In this example we wanted to know at which strain along [001] under uniaxial stress the Fermi velocity of Ti2SiGe (Pmmm) reached 4.00 ×10⁵ m/s, within 0.02 ×10⁵ m/s. We answered this with PBEsol calculations in VASP 6.6.1. We restricted ourselves to -3, -2, -1 and 0 %, because no calculations could be carried out at any other setting.

At 0 %, the first calculation gave 3.72 ×10⁵ m/s. We had started at one end of the range, and the result there was already too low. Because no setting lay further out on that side, the search could only continue in the other direction. The next run used -1 % and returned 3.81 ×10⁵ m/s. A linear estimate from the last two runs put the target near -3.1 %. We used -3 %, the closest setting we could take, and obtained 4.21 ×10⁵ m/s. From the last two points, a straight line gave about -1.9 % for the target. The nearest available setting was -2 %. It gave 4.00 ×10⁵ m/s. The value lay within the tolerance, and the search was complete after four runs.